To find which of 12 crystals that contain scandium has a band gap of 1.7 eV, within 0.1 eV, we run PBE calculations in GPAW 26.7.0 on one candidate at a time. All structures had first been relaxed with a separate method, PBEsol.

We already have the mean atomic mass for all of them, as listed below.

<table>
<tr><th>candidate</th><th>structure</th><th>mean atomic mass (u)</th></tr>
<tr><td>Sc2Sb2Te3S3</td><td>Cm</td><td>81</td></tr>
<tr><td>Sc2Al3GaN6</td><td>C2/m</td><td>27</td></tr>
<tr><td>LaYScAlO6</td><td>I-4</td><td>40</td></tr>
<tr><td>ScTaGe2O6</td><td>P4/mmm</td><td>47</td></tr>
<tr><td>Y3Sc2Al3N8</td><td>Cm</td><td>34</td></tr>
<tr><td>Sc2SnPbO6</td><td>Pmm2</td><td>51</td></tr>
<tr><td>Sc2ZrAs2S2</td><td>Pmmm</td><td>56</td></tr>
<tr><td>ScAuP</td><td>P-62m</td><td>91</td></tr>
<tr><td>ScAuSn</td><td>half-Heusler</td><td>120</td></tr>
<tr><td>ScAgSO</td><td>P3m1</td><td>50</td></tr>
<tr><td>YSc2InN4</td><td>I4/mmm</td><td>44</td></tr>
<tr><td>Sc2Hf2CuAg3</td><td>I4mm</td><td>104</td></tr>
</table>

Earlier results for crystals that contain scandium show that those with a higher mean atomic mass mostly have a smaller band gap. We use this to guide the choice.

Candidate one is Sc2ZrAs2S2, and its band gap is 0.0 eV.

This lies below the target. A crystal with a lower mean atomic mass comes next, namely Sc2Al3GaN6 (27 u), and the result is 1.7 eV.

That matches 1.7 eV closely enough, and we have found our crystal.